## Determination of the biaxial strain in the (0001) plane that sets the density of WS2 (P6_3/mmc)

Question: at which biaxial strain in the (0001) plane does the density of WS2 (P6_3/mmc) reach 8.30 g/cm³, within 0.02 g/cm³? Calculations with PET-OMAD-S+D3(BJ) in UPET 0.3.1 are used to answer it. For this search, runs are limited to -0.8, 0, +0.8 and +1.6 %.

The first run, at +1.6 %, gives 8.09 g/cm³. With the result too low, the search turns to the side indicated by physics: stretching a crystal usually lowers its density. Accordingly, +0.8 % is run next and returns 8.19 g/cm³.

By a linear estimate through the last two points, the target lies at about -0.08 %. The next run uses 0 % and yields 8.30 g/cm³. The result matches 8.30 g/cm³ within the tolerance. The search ends here.